Determination of the pressure yielding a specified density for PdTe2 (CdI2 type)

The question is at which pressure the density of PdTe2 (CdI2 type) comes to 8.15 g/cm³, within 0.04 g/cm³. It was answered by calculations with rSCAN using VASP 6.6.1. No settings other than 0, 1.5, 3 and 6 GPa can be used in the calculations.

The calculation at 0 GPa, the first of the series, gave 7.94 g/cm³.

The result up to this point was too low. This, together with the fact that pressure raises the density, led to 1.5 GPa being calculated next, and 8.16 g/cm³ was obtained.

The target of 8.15 g/cm³ was thus met within the tolerance, and no further runs were made.

By interpolation between the runs, a value of exactly 8.15 g/cm³ would be reached at about 1.43 GPa.